For ZrN (rock salt), the linear thermal expansion coefficient at 300 K should reach 6.03 ×10⁻⁶/K, give or take 0.07 ×10⁻⁶/K. The setting varied is the pressure, and each run uses PBEsol in VASP 6.6.1. Runs are available only at the following settings: 0, 2.5, 5 and 10 GPa.

Starting at 0 GPa, the calculation gives 6.22 ×10⁻⁶/K. A first run at the edge of the range gave too high a value. There is nothing further out to try, so the search moves inward to 5 GPa, which yields 5.57 ×10⁻⁶/K. Drawing a straight line through the last two results puts the target near 1.5 GPa. The closest setting on offer is 2.5 GPa, and it gives 5.87 ×10⁻⁶/K. No setting meets the tolerance. The target of 6.03 ×10⁻⁶/K lies between the results for 0 GPa and 2.5 GPa, but neither is close enough. The closest is 2.5 GPa, with 5.87 ×10⁻⁶/K. A straight line between the two results reaches 6.03 ×10⁻⁶/K at about 1.4 GPa.